Which of 9 crystals of space group R-3m has a density of 8.13 g/cm³, within 0.50 g/cm³? To answer this, the density is calculated candidate by candidate at the PBEsol level using the unnamed code. The table below lists the previously known mean atomic mass of each candidate.

| candidate | mean atomic mass (u) |
|---|---|
| Sc2Al3Ga | 40 |
| BaHgSe2 | 124 |
| W3N2 | 116 |
| Sc2GeSe | 60 |
| MgCrO2 | 27 |
| ZnPb6Te7 | 157 |
| NbW4 | 166 |
| AlGaCu2O4 | 36 |
| ZnSnSe2 | 86 |

For crystals of space group R-3m, earlier data suggest that the density is mostly higher where the mean atomic mass is higher, which is used to direct the search.

1. The first candidate, BaHgSe2, gives a density of 4.82 g/cm³.
2. Since the result lies below the target, the next candidate should have a higher mean atomic mass. The choice is ZnPb6Te7 (157 u), giving 8.22 g/cm³.

Agreement with 8.13 g/cm³ is achieved within the tolerance, identifying this crystal as the one sought.